Which strain along [0001] under uniaxial stress gives LuSnPBr (R3m) a Fermi velocity of 2.419 ×10⁵ m/s, within 0.005 ×10⁵ m/s? Runs with rVV10 in VASP settle it. Calculations are limited to the settings -1.5, -0.75, 0, +0.75 and +1.5 %.

We start at +0.75 % and obtain 2.381 ×10⁵ m/s. The value falls short of the target. To find the direction, a second run is made at 0 %. It gives 2.406 ×10⁵ m/s.

The step was in the right direction but fell short. Continuing to -0.75 % gives 2.430 ×10⁵ m/s. The target 2.419 ×10⁵ m/s is bracketed by the neighbouring settings -0.75 % and 0 %, but neither result is close enough, so the search stops without a hit. -0.75 % is closest at 2.430 ×10⁵ m/s. Interpolating linearly yields about -0.41 %.